Calculations with r2SCAN in the unnamed plane-wave code are used to establish the strain along [0001] under uniaxial stress that gives La (P6_3/mmc) a basal-plane Drude plasma energy of 3.54 eV, to within 0.01 eV. The available settings are restricted to 0, +1, +2 and +3 %.

Starting at 0 %, the calculation yields 3.76 eV. The first run was made at an extreme of the available settings, and the value obtained was too high. Only the settings on one side therefore remain, and +1 % is taken next. It gives 3.71 eV.

The change was in the right direction but too small. A run further on, at +2 %, gives 3.60 eV. A straight line through the last two runs reaches the target at about +2.5 %. The nearest available setting, +3 %, gives 3.54 eV. Agreement with the target within the tolerance is reached, and the search is closed, four runs having been made.

In the table below, each run is given in the order in which it was performed.

| strain (%) | basal-plane Drude plasma energy (eV) |
|---|---|
| 0 | 3.76 |
| 1 | 3.71 |
| 2 | 3.60 |
| 3 | 3.54 |